We have 13 crystals that contain antimony and want one whose effective electron mass is 0.34 mₑ, give or take 0.05 mₑ. The effective electron mass is calculated with PBE in VASP, one candidate at a time.

The table below collects the band gap of each candidate, taken from earlier calculations.

<table>
<tr><th>candidate</th><th>band gap (eV)</th></tr>
<tr><td>Al3Ga2Sb2As2P (Cm)</td><td>0.31</td></tr>
<tr><td>NbSbH2O6 (R-3)</td><td>2.11</td></tr>
<tr><td>Ti2Pb4Sb2O13 (Imm2)</td><td>1.35</td></tr>
<tr><td>Cs2AgSbBr6 (Fm-3m)</td><td>0.88</td></tr>
<tr><td>BiSbTe3 (Pmc2_1)</td><td>0.40</td></tr>
<tr><td>CsSbH2O4 (P2_1)</td><td>2.73</td></tr>
<tr><td>AlNi2SbO6 (R3)</td><td>0.90</td></tr>
<tr><td>Na4VSbAs4 (I222)</td><td>0.91</td></tr>
<tr><td>KNa2Au3Sb2 (R3m)</td><td>0.36</td></tr>
<tr><td>Al2Ga2SbAs3 (Cmm2)</td><td>0.36</td></tr>
<tr><td>TaSbP4O10 (Pc)</td><td>1.64</td></tr>
<tr><td>Al5Ga3Sb2As6 (Cm)</td><td>0.56</td></tr>
<tr><td>AlBSbP (P3m1)</td><td>0.68</td></tr>
</table>

We lean on earlier results for crystals that contain antimony, in which a larger band gap mostly goes together with a larger effective electron mass.

First up is Al2Ga2SbAs3, with an effective electron mass of 0.04 mₑ. The value is too low, so we went for AlBSbP, which has a larger band gap of 0.68 eV. It gives 0.27 mₑ. From the last two points, a straight line suggests a band gap of about 0.78 eV. We picked Cs2AgSbBr6, the closest remaining candidate at 0.88 eV, and got 0.27 mₑ. Too low. Going to a larger band gap, we tried Na4VSbAs4 (0.91 eV) and got 1.31 mₑ. To bring the value down to the target, we chose a crystal with a smaller band gap, namely AlNi2SbO6 at 0.90 eV. The result is 0.36 mₑ. This crystal meets the target of 0.34 mₑ, which completes the search.